For W3MoS8 (P-6m2), the task is to tune the pressure until the band gap is 0.51 eV, within 0.02 eV. Each setting is calculated with PBE+D3(BJ) in GPAW. The setup allows runs at 0, 1.5, 3 and 6 GPa only, and nothing in between.

The first run, at 0 GPa, gives 0.81 eV. The first run already used the setting at the end of the range, and its value came out too high. Only settings on one side remain, so the next run used 1.5 GPa, which gave 0.71 eV. The change went the right way but fell short. Moving on to 3 GPa gives 0.63 eV. A straight line through the last two runs reaches the target at about 5.3 GPa. The nearest setting available is 6 GPa, and it gives 0.50 eV. This lies close enough to the target value of 0.51 eV, so no further runs are needed.